We seek, among 12 crystals that contain lead, a crystal whose volume per atom equals 39.366 Å³ to within 0.800 Å³. Each candidate is computed in turn with optB88-vdW in CP2K.

The table below lists the known mean atomic mass of every candidate.

\begin{tabular}{lrr}
\hline
candidate & structure & mean atomic mass (u) \\
\hline
Cd3PbS4 & R3m & 84 \\
Sn4PbS5 & I4/mmm & 84 \\
SiSnPb4 & P3m1 & 163 \\
CdPbS2 & P4/mmm & 96 \\
PtPbTeSe & P4/mmm & 152 \\
Ge4PbTe2Se3 & R3m & 99 \\
GeSnPbC & Pmm2 & 103 \\
Ti4ZnPbN2 & P-6m2 & 62 \\
LuPbAsI2 & P-6m2 & 142 \\
Pb5Te2SeS2 & I4mm & 143 \\
SrPbSbI & R3m & 136 \\
InPbAsI2 & P-6m2 & 130 \\
\hline
\end{tabular}

The choice of candidates relies on a trend from earlier results for crystals that contain lead: a higher mean atomic mass mostly goes with a larger volume per atom.

We begin with CdPbS2, obtaining 24.511 Å³. A higher mean atomic mass is needed, and PtPbTeSe (152 u) is calculated next, returning 26.104 Å³. Next is SiSnPb4, whose mean atomic mass of 163 u is higher. Its result is 39.021 Å³. Matching the target of 39.366 Å³, this crystal is the one sought, found after three runs.